# Search over strain along [0001] under uniaxial stress for a target density of LuF3 (P-3m1)

It is to be determined at which strain along [0001] under uniaxial stress the density of LuF3 (P-3m1) is 6.80 g/cm³, with a tolerance of 0.01 g/cm³. PBE+D3 calculations in CP2K are used for this. Calculations can be carried out only at the following settings: -3.6, -2.4, -1.2 and 0 %.

A first run was made at -1.2 %, giving 6.85 g/cm³. The value obtained so far is too high. Since stretching a crystal usually lowers its density, the next run is made with 0 %, which gives 6.79 g/cm³. This agrees with the target of 6.80 g/cm³ within the tolerance. The search is therefore completed, after two runs. Interpolation between the runs places the exact value of 6.80 g/cm³ at about -0.20 %.